# Finding a crystal with a chosen maximum zone-centre phonon frequency without LO shift among crystals that contain palladium

The task is to find a crystal with a maximum zone-centre phonon frequency without LO shift of 444.5 cm⁻¹ among 12 crystals that contain palladium. A result within 9.0 cm⁻¹ counts. We run MACE-MPA-0 in MACE 0.3.16, one candidate at a time. The mean atomic mass needs no new calculation. Here are the known values for all candidates.

```
candidate          mean atomic mass (u)
FeNiPdPt (P2/m)                  104.01
K2PdF4 (I4/mmm)                   37.23
PdPtTe2 (P-3m1)                  139.18
Ag3Pd3Sb2 (I-4m2)                110.80
Ag3Pd3Sn2 (Pmm2)                 110.04
Al6Co5Pd (C2/m)                   46.91
CoPdSiGe (Pmn2_1)                 66.52
Ni3Pd (Imm2)                      70.62
NiPdSi2 (P2_1)                    55.32
FeCo2Pd (P2_1/m)                  70.03
HfPd4Si (Pmmn)                   105.38
Ni5Pd3Si8 (Pm)                    52.34
```

We can use a trend seen in crystals that contain palladium. Those with a higher mean atomic mass mostly have a lower maximum zone-centre phonon frequency without LO shift.

The first candidate is PdPtTe2. Its maximum zone-centre phonon frequency without LO shift comes out at 138.8 cm⁻¹. With the result below the target, the search moved to K2PdF4, whose mean atomic mass is lower at 37.23 u, and obtained 448.3 cm⁻¹. This is close enough. K2PdF4, with 448.3 cm⁻¹, meets the target. We needed two runs.